Target lattice parameter a of InP (zinc blende): scan over share of In replaced by Al

The question was at which share of In replaced by Al the lattice parameter a of InP (zinc blende) would come to 5.479 Å, with a tolerance of 0.020 Å. Calculations with PBEsol in Quantum ESPRESSO were used to answer it. The available settings were 0, 25, 50, 75 and 100 %, and no runs were made at other values.

At 25 %, the first calculation gave 5.766 Å.

This came out too high, but one run alone did not show the direction, so a second run followed at 0 %, giving 5.873 Å.

From the last two runs, a linear estimate placed the target near 92 %. We used the closest available setting, 100 %, and obtained 5.468 Å.

That result was close enough to 5.479 Å, so the search stopped after three runs.